**Density of AlB5As6 (Amm2) as a function of pressure**

The pressure at which the density of AlB5As6 (Amm2) equals 4.09 g/cm³, to within 0.01 g/cm³, is found by calculations in VASP with PBE+D3(BJ). Runs can be carried out at 0, 0.5, 1 and 2 GPa and at no other setting.

At 0 GPa, the first run yields 3.94 g/cm³.

The last result is too low, and pressure raises the density. Accordingly, 1 GPa is tried next. It yields 4.09 g/cm³. The deviation from the target 4.09 g/cm³ is within the tolerance. The search ends here.